# Which share of Ga replaced by In brings Ga2C3N6 (R-3c) to the wanted refractive index?

The task is to find the share of Ga replaced by In that brings the refractive index of Ga2C3N6 (R-3c) to 2.071, within 0.005. Calculations with PBEsol in the unnamed plane-wave code answer it. We restrict the search to 0, 25, 50, 75 and 100 %, since the setup allows runs at these settings only.

We begin with a run at 100 %, which gives 2.043. Because the first run starts at the end of the available range and falls short of the target, the search continues only on the remaining side. Setting 50 % follows and yields 2.094. The last two runs define a straight line that meets the target at roughly 73 %. We take 75 %, the nearest available setting, and obtain 2.070. That meets the tolerance, and the search for 2.071 ends here.

The table below lists all runs described above, in the order in which we made them.

| share replaced (%) | long-wavelength refractive index |
|---|---|
| 100 | 2.043 |
| 50 | 2.094 |
| 75 | 2.070 |